The goal is a lattice parameter c of 15.59 Å for InCuC2O6 (R-3), give or take 0.02 Å. The question is what pressure gets there. We use PBEsol calculations in VASP 6.6.1 to find out. Runs were possible at a fixed set of settings only. These were 0, 1.5, 3 and 4.5 GPa.

At 3 GPa, the calculation gives 15.29 Å. The current value is too low. Here the physics helps, since pressure usually shortens the lattice parameters. The next setting is therefore 1.5 GPa. It gives 15.42 Å. A straight line through the last two runs hits the target at about -0.5 GPa. The nearest available setting is 0 GPa. It gives 15.58 Å. That is within the tolerance, and the search ends.